Here is the question. At which biaxial strain in the (0001) plane does the Fermi velocity of InHg (R-3m) reach 12.50 ×10⁵ m/s, within 0.01 ×10⁵ m/s? We answer it with rSCAN calculations in VASP 6.6.1. One point on the geometry. The structures come from an earlier relaxation with PBE. There are runs at -2.25, -1.5, -0.75 and 0 %. Those are the only settings we can use.

We start at 0 %. The result is 12.28 ×10⁵ m/s. At the extreme setting used first, the computed value is too low. The remaining settings lie on a single side, and -0.75 % is taken next. It gives 12.42 ×10⁵ m/s. A linear estimate from the last two points puts the target near -1.18 %. We run at -1.5 %, the closest available setting. That gives 12.50 ×10⁵ m/s. That is close enough to the target. The search took three runs.